What share of S replaced by Te brings the density of Mg2ZnHgS4 (I-42m) to 4.9 g/cm³, within 0.1 g/cm³? This was settled by calculations with PBEsol+U, using VASP 6.6.1. Only 0, 25, 50, 75 and 100 % are available as settings for these runs.

The first run, at 0 %, gave 4.2 g/cm³.

Since the first run already used an extreme setting and its value came out too low, the search could only continue in one direction. The next run was made at 50 %, which gave 4.9 g/cm³.

With this result the target of 4.9 g/cm³ is reached within the tolerance, and the search was ended after two runs.